Task: among 10 crystals of space group I4mm that contain oxygen, find one with a maximum zone-centre phonon frequency without LO shift of 513 cm⁻¹, within 20 cm⁻¹. Method: r2SCAN. Program: the unnamed code. One candidate per run.

Each candidate's mean atomic mass is already available:

| candidate | mean atomic mass (u) |
|---|---|
| KNa2AuO2 | 52 |
| HfTiSn2O6 | 56 |
| Ca4BiSbO | 72 |
| WSnO5 | 55 |
| KNa2AgO2 | 37 |
| Ca4BiPO | 59 |
| HfTiGe2O6 | 47 |
| KNa2LiO2 | 21 |
| Ca4BiAsO | 66 |
| BaPb3O4 | 103 |

For crystals of space group I4mm that contain oxygen, earlier results link mean atomic mass and maximum zone-centre phonon frequency without LO shift. A higher mean atomic mass mostly comes with a lower maximum zone-centre phonon frequency without LO shift. The choice below follows this.

First candidate: Ca4BiPO. Its maximum zone-centre phonon frequency without LO shift comes out at 378 cm⁻¹. Below the target. Next candidate: HfTiGe2O6, with a lower mean atomic mass of 47 u. Result: 867 cm⁻¹. A straight line through the last two results puts the target at a mean atomic mass of about 56 u. Closest among those left is HfTiSn2O6 (56 u), which gives 831 cm⁻¹. Result: no match found. The target was 513 cm⁻¹. The search rule and the completed runs place the expected mean atomic mass between 56 u and 59 u. None of the remaining candidates falls in that interval. Closest value: 378 cm⁻¹, for Ca4BiPO.